## Target mean nearest-neighbour distance of Ta6SiGe (Pm-3): determination of the required biaxial strain in the (110) plane

The biaxial strain in the (110) plane at which the mean nearest-neighbour distance of Ta6SiGe (Pm-3) reaches 2.6058 Å within 0.0005 Å is sought. It is determined by PBEsol calculations with Quantum ESPRESSO. Only -1, -0.5, 0, +0.5 and +1 % are supported as settings for new runs.

A first run is made at 0 %, giving 2.6024 Å.
It is known that stretching a crystal usually moves its atoms apart. With the current value too low, +0.5 % was therefore chosen next, and 2.6045 Å was obtained.
The linear estimate based on the last two runs is +0.81 %. Taking the nearest available setting, +1 %, yields 2.6069 Å.
The search ends without a match. The results for +0.5 % and +1 %, which are adjacent settings, bracket 2.6058 Å, yet both fall outside the tolerance. +1 % comes closest, at 2.6069 Å. Linear interpolation places the target at roughly +0.77 %.